Finding the pressure that gives SiC (wurtzite) the wanted bulk modulus

Calculations with Quantum ESPRESSO at the PBEsol level are employed to determine the pressure at which the bulk modulus of SiC (wurtzite) equals 222.63 GPa within 1.00 GPa. Calculations are available only at 0, 2, 4 and 6 GPa, so the answer has to be drawn from these settings.

The first run, at 2 GPa, gives 230.61 GPa. The result exceeds the target, but one run alone does not reveal which way to move, so a further calculation at 6 GPa follows and gives 245.84 GPa. On a linear estimate the target lies at about −0.1 GPa, and at 0 GPa, the nearest setting available, one obtains 222.88 GPa. Since this meets the target of 222.63 GPa within the tolerance, the search ended here, having required three runs in all.